In this exercise, we search 11 crystals of three elements for one with a band gap of 2.89 eV, to within 0.10 eV. Each candidate is calculated separately with AK13 in VASP 6.6.1. For the geometry, we used structures that had already been relaxed with HSE06. Each candidate comes with a known mean atomic mass, shown in this table.

| candidate | structure | mean atomic mass (u) |
|---|---|---|
| GaAlN2 | P3m1 | 31.18 |
| GaBiO3 | Cm | 65.34 |
| AlBiO3 | Cm | 56.79 |
| AlInP2 | P3m1 | 50.94 |
| CaGe2O5 | C2/c | 33.17 |
| Sr3SiO | Imma | 61.39 |
| CaPb2O5 | C2/c | 66.81 |
| HgPbTe2 | P-4m2 | 165.75 |
| CaSn2O5 | C2/c | 44.69 |
| Cd2SnO4 | Pbam | 58.22 |
| InBiO3 | Cm | 74.36 |

Earlier results tell us something useful here: among crystals of three elements, the band gap is mostly smaller when the mean atomic mass is higher. The choice of candidates follows this trend.

First we calculate CaGe2O5 and obtain 3.84 eV.

Since we are above the target, we move to a higher mean atomic mass and try Sr3SiO, with a mean atomic mass of 61.39 u. This gives 0.98 eV.

The last two results, joined by a straight line, point to a mean atomic mass of about 42.54 u. Among those left, CaSn2O5 is closest at 44.69 u. It gives 2.89 eV.

This lies within the tolerance of the target, so we have found our crystal.